The aim is to find, among 14 crystals of space group R-3m, one whose shear modulus is 95.7 GPa within 5.0 GPa. Candidates are done one at a time, with PET-MAD-S 1.6 in UPET 0.3.1.

The candidates and their mean nearest-neighbour distances from earlier calculations are listed in the table.

```
candidate  mean nearest-neighbour distance (Å)
ZnCN2                                     1.46
Ca6As3P                                   2.92
Y4GaN5                                    2.37
BaCdF4                                    2.38
CsRbCl2                                   3.36
Nb3Mo2N5                                  2.17
YInN2                                     2.37
Y5Al2N7                                   2.33
Sn2SeS                                    2.95
GaAlN2                                    2.05
Zr7C3N4                                   2.30
Zr3HfN4                                   2.28
Sc2GeTe                                   2.80
SrPbF4                                    2.52
```

Earlier results for crystals of space group R-3m show that a larger mean nearest-neighbour distance mostly goes with a lower shear modulus. This guides the choice among the candidates.

The search starts with Sn2SeS. The result is 26.8 GPa. The value is too low. So the next pick is Y4GaN5, whose mean nearest-neighbour distance is smaller, at 2.37 Å. It gives 84.0 GPa. Joining the last two results with a straight line gives a target mean nearest-neighbour distance of about 2.25 Å. Next is Zr3HfN4, the closest left at 2.28 Å. It gives 131.2 GPa. Since this exceeds the target, the search moves to a larger mean nearest-neighbour distance. Y5Al2N7 has 2.33 Å and gives 97.0 GPa. Its value meets the target of 95.7 GPa. This is the crystal that was looked for.